Among 10 crystals of space group R3m, one with a band gap of 0.7 eV, within 0.1 eV, is sought. Each candidate gets its own LDA calculation in CP2K. Before these runs, all structures were relaxed using PBE.

Candidates with their known mean atomic mass:

| candidate | mean atomic mass (u) |
|---|---|
| MgZn3CdO5 | 41.28 |
| Al3Ga2As5 | 59.50 |
| Si4GeC5 | 24.50 |
| Si4SnC5 | 29.11 |
| InBP2 | 46.89 |
| Si5Pb3 | 95.25 |
| MgSnN2 | 42.76 |
| NiSnAs2 | 81.81 |
| Si4PbC5 | 37.96 |
| GeC4 | 24.13 |

Guide for the choice: in earlier results for crystals of space group R3m, mean atomic mass and band gap mostly move in opposite directions, a higher mean atomic mass with a smaller band gap.

1. Starting with Si4GeC5: 1.6 eV.
2. Since the value is too high, Al3Ga2As5 is tried next for its higher mean atomic mass of 59.50 u. It gives 0.7 eV.

The search ends here, with this crystal as the answer.